This section describes a search among 12 crystals that contain rubidium for a Debye temperature of 358.9 K (tolerance 10.0 K). Candidates were calculated sequentially with PET-OMat-S+D3(BJ) in UPET 0.3.1.

The following table gives the known mean atomic mass for every candidate.

```
candidate           structure  mean atomic mass (u)
Rb2ICl                 P4/mmm                  83.3
CsRbPb2I6              Pmn2_1                 139.4
RbMnF3       cubic perovskite                  39.5
Rb4CdAsP                  R3m                  80.0
Rb4PdPtC4                C2/m                  69.1
RbKLa2Se4                C2/m                  89.8
Rb2Au2I3Cl3                P1                 105.2
RbMgSb                 P4/nmm                  77.2
RbKMn2F6                Fm-3m                  34.8
Rb2Au2ICl5                 P1                  86.9
RbKIBr                 P4/mmm                  82.8
RbCdP                  P4/nmm                  76.3
```

Previous results for crystals that contain rubidium show a general tendency for the Debye temperature to be lower when the mean atomic mass is higher, and candidates were chosen with this in mind.

For Rb2Au2ICl5, taken first, the result is 112.3 K. This is too low, so a crystal with a lower mean atomic mass was chosen next: RbKMn2F6, with a mean atomic mass of 34.8 u. It gives 377.8 K. A straight line through the last two results puts the target at a mean atomic mass of about 38.5 u. Of the remaining candidates, RbMnF3 comes closest (39.5 u), and it gives 357.3 K. The search thus ends with this crystal, whose value agrees with the target of 358.9 K within the tolerance.